## Finding a wanted effective hole mass within crystals that contain gallium

This search looked for an effective hole mass of 0.20 mₑ, within 0.02 mₑ, among 11 crystals that contain gallium. The effective hole mass was computed candidate by candidate with PBE+D3(BJ) in VASP. Earlier calculations had already given the band gap for every candidate. These values are shown in the table.

```
candidate        structure  band gap (eV)
Sr3Ga2Cl2O5         I4/mmm            1.7
AlGaSeS               P3m1            1.2
GaS                    R3m            1.5
Ga3In5Se6S2           P3m1            0.5
Ga2In2Se3S              Cm            0.6
Al3Ga5Se6S2           P3m1            1.0
Al2Ga5InSe8           P3m1            0.9
Al2Ga9InSe3S9         P31m            1.4
Ga4Te2SeS               Pm            0.5
AlGa2InS6               R3            1.0
GaAs           zinc blende            0.4
```

For crystals that contain gallium, earlier results indicated that the effective hole mass was mostly larger when the band gap was larger. Candidates were picked on that basis.

The search began with Al3Ga5Se6S2, which gave 0.37 mₑ. Since the value exceeded the target, Ga2In2Se3S was chosen for its smaller band gap of 0.6 eV. Its result was 0.19 mₑ. The match was found here, after two runs.